Which of 9 crystals that contain silicon had a band gap of 1.5 eV, within 0.1 eV? The band gap was calculated for one candidate at a time with PBE+D3 in SIESTA 5.4.2. All crystal structures had been relaxed beforehand using PBE.

For each candidate, the mean atomic mass was known beforehand:

```
candidate           mean atomic mass (u)
SiO2 (C222_1)                       20.0
Zn2SiGeN4 (P2_1)                    35.9
MgZnSi2N4 (Pc)                      25.2
Bi2SiO5 (Cmc2_1)                    65.8
Si5GeN8 (Pm)                        23.2
SiC (P6_3mc)                        20.0
Zn4SiGeSn2O12 (R3)                  39.6
Si2GeN4 (Imma)                      26.4
SiO2 (rutile)                       20.0
```

The choice of candidates drew on a pattern seen earlier in crystals that contain silicon: where the mean atomic mass was higher, the band gap was mostly smaller.

The calculation for Si2GeN4, the first candidate, gave 1.7 eV. The value was too high, pointing to a higher mean atomic mass. The next candidate, Zn2SiGeN4 with 35.9 u, gave 2.8 eV. Contrary to the rule of thumb, Zn2SiGeN4 took the value further from the target. The mean atomic mass alone did not decide the outcome, and the search continued. Since the value was above the target, Zn4SiGeSn2O12 was tried next, with a higher mean atomic mass of 39.6 u. The result was 1.5 eV. Zn4SiGeSn2O12 gave 1.5 eV, close enough to 1.5 eV. In all, three runs were needed.